Question: at which pressure does the band gap of Al6Sb2As3P (Cm) reach 0.72 eV, within 0.02 eV? I answer it with PBE calculations in VASP. I can only run the calculations at 0, 2, 4 and 8 GPa.

The first setting I try is 8 GPa. Result: 0.53 eV. The first run already sat at an end of the available settings and gave a value that is too low. Only one direction is left to try. I took 4 GPa, which gives 0.68 eV.

From a straight line through the last two runs the target should lie at about 2.9 GPa. At 2 GPa, the closest I can use, I get 0.77 eV. Neither 2 GPa nor 4 GPa gets within the tolerance of the target, although 0.72 eV lies between their results and no setting lies between them. I record 4 GPa as closest, at 0.68 eV. By linear interpolation, 0.72 eV would be reached at about 3.1 GPa.